**How the biaxial strain in the (0001) plane controls the volume per atom of PtSn3Se8 (P-3m1)**

The question here is at which biaxial strain in the (0001) plane the volume per atom of PtSn3Se8 (P-3m1) reaches 24.350 Å³, within 0.030 Å³, and we answer it with rev-vdW-DF2 calculations in VASP. Now, runs can be done at -2, -1, 0, +1 and +2 %, but not at any other setting.

Our opening run at 0 % yields 24.681 Å³. What we have so far is too high. Physics helps here: stretching a crystal usually gives it more volume. Following that, the next setting is -2 %, and it gives 24.337 Å³. That result is within the tolerance, and the search ends. For exactly 24.350 Å³, interpolation between the runs gives about -1.92 %.